For WMoSe3S (P3m1), which strain along [11-20] under uniaxial stress gives a band gap of 1.57 eV within 0.01 eV? Calculations with B3LYP in PySCF decide. The geometries used here come from a relaxation with PBE+D3(BJ). Restriction: the setting is limited to -1, 0, +1 and +2 %.

The first run is at 0 % and gives 1.66 eV. The result exceeds the target. To find the direction, a second run is made at +2 %, giving 1.50 eV. The linear estimate is about +1.1 %, and the nearest setting available is +1 %. It gives 1.58 eV. That meets the target of 1.57 eV within the tolerance, so no further run is needed.